We determine, with PBE+D3(BJ) in VASP 6.6.1, the pressure at which AlCuI3Br (Cm) attains a lattice parameter a of 12.95 Å to within 0.02 Å. Calculations are available only at 0, 0.5, 1 and 1.5 GPa.

The first run, at 1.5 GPa, gives 12.71 Å. Because pressure usually shortens the lattice parameters, a value that is too low points to 0.5 GPa. It gives 12.95 Å. This is within tolerance of the target, and no further runs are needed.